On the biaxial strain in the (0001) plane needed for a given strain normal to the plane in GaGeBiTe4 (R3m)

For GaGeBiTe4 (R3m), the aim is a strain normal to the plane of 1.242 %, within 0.200 %, and the biaxial strain in the (0001) plane needed for it is sought through calculations with rev-vdW-DF2 in VASP. Runs could be performed at -2, -1, +1 and +2 % and at no other settings.

The first run, at +1 %, gives -1.270 %. Here the value was too low, and a crystal that is stretched in a plane usually gets thinner across it. The next setting chosen on that basis was -2 %, giving 2.324 %. The last two runs, joined by a straight line, point to about -1.1 %. The closest available setting, -1 %, gives 1.185 %. The result falls within the tolerance, which concluded the search.